Using SCAN in VASP, candidates from 10 films that contain selenium are calculated one after the other until one has an electron affinity within 0.100 eV of 3.564 eV. No relaxation was part of these runs. The structures had already been relaxed with PBEsol.

Previous calculations give these band gaps for the candidates.

| candidate | crystal structure | film | band gap (eV) |
|---|---|---|---|
| OsSbSe(100) | P2_1/c | 11.7 Å | 0.220 |
| Zn4CdSe5(11-20) | R3m | 6.1 Å | 2.218 |
| Pt3SeS2(101) | – | 9 Å, Se at the surface | 0.400 |
| GeSn2Te2Se(11-20) | P3m1 | 4.3 Å | 0.873 |
| RbLiSe(100) | P4/nmm | 20.5 Å | 2.721 |
| NaLiSb2Se4(010) | Cm | 14.3 Å | 0.384 |
| ScAl5SeC3S2(10-10) | – | 10 Å, Sc at the surface | 1.806 |
| GaInSeS(100) | Pmn2_1 | 7.7 Å | 1.382 |
| Zn3Hg2SeS4(010) | Imm2 | 7.9 Å | 1.189 |
| Pb2SeS(11-20) | P3m1 | 10.1 Å | 1.665 |

Earlier results for films that contain selenium show that those with a larger band gap mostly have a smaller electron affinity. This guides the choice among the candidates. A first calculation on Pt3SeS2(101) returns 4.960 eV. Too high. Next is GaInSeS(100), which has a larger band gap (1.382 eV), giving 4.585 eV. With the value too high, Zn4CdSe5(11-20) comes next for its larger band gap of 2.218 eV, and it gives 3.692 eV. The result lies above the target, so the search moves to a larger band gap. RbLiSe(100), at 2.721 eV, gives 1.399 eV. No crystal found for the target of 3.564 eV. According to the guiding rule and the results collected, a suitable crystal would have its band gap somewhere from 2.218 eV to 2.721 eV. None of the remaining untried candidates has a band gap in that window. Closest was Zn4CdSe5(11-20), at 3.692 eV.